Among 13 crystals of space group P4mm that contain platinum, one with a density of 14.454 g/cm³, within 0.200 g/cm³, was sought. Candidates were calculated one after another with PBEsol in GPAW. The table below gives the known mean atomic mass of every candidate.

| candidate | mean atomic mass (u) |
|---|---|
| Al6Ni2PtRh3 | 65 |
| Cu2PtRh | 106 |
| CuPtRuMo9 | 102 |
| Al3CuPtIr | 89 |
| CoPt2RuSi8 | 65 |
| MnFePdPt | 103 |
| ZnInCdPt | 122 |
| PdPtIrSi3 | 96 |
| Fe2Co3Pt3 | 109 |
| Co2Ni2PdPt3 | 116 |
| TiTaZnPt | 122 |
| FeCo2Ni2Pt3 | 110 |
| TiCuPtMo9 | 98 |

Earlier results for crystals of space group P4mm that contain platinum showed that those with a higher mean atomic mass mostly had a higher density. This trend guided the choice of candidates. For Cu2PtRh, the first candidate, the result was 13.589 g/cm³. Too low. A higher mean atomic mass was sought, and FeCo2Ni2Pt3, at 110 u, gave 14.584 g/cm³. This crystal met the target, so the search stopped here.